Among 13 crystals that contain samarium, the search looks for one with a volume per atom of 19.00 Å³ (within 0.60 Å³). Each candidate is calculated separately with PBE in VASP 6.6.1. The search uses the mean atomic mass of each candidate, already known and given in this table.

```
candidate	structure	mean atomic mass (u)
Sm3Fe2Si2Ge	Cmcm	86
Sr2SmCrTe5	Cmc2_1	113
Sm3NiHg10	Pmmm	180
Sm8Cd3Fe	P6_3mc	133
Sm2Fe12P7	P-6	57
SmGaNi	Pnma	93
Sm3VSb5	P6_3/mcm	123
SmYCuO4	I4mm	52
SmY2CrCo	Pnnm	88
SmCr2GaC	Cmcm	67
SmFe6Ge6	Cmcm	71
Sm2Fe3As4	Ibam	85
Sm2Cr15Ga2C3	R-3m	57
```

Among crystals that contain samarium, earlier results suggest that a higher mean atomic mass mostly goes with a larger volume per atom. The search uses this to choose the next candidate.

The search starts with Sm2Fe12P7, whose volume per atom turns out to be 12.25 Å³. The last result is too low, so a crystal with a higher mean atomic mass is next: SmGaNi, whose mean atomic mass is 93 u. It gives 18.78 Å³. It matches the target of 19.00 Å³, so the search ends here.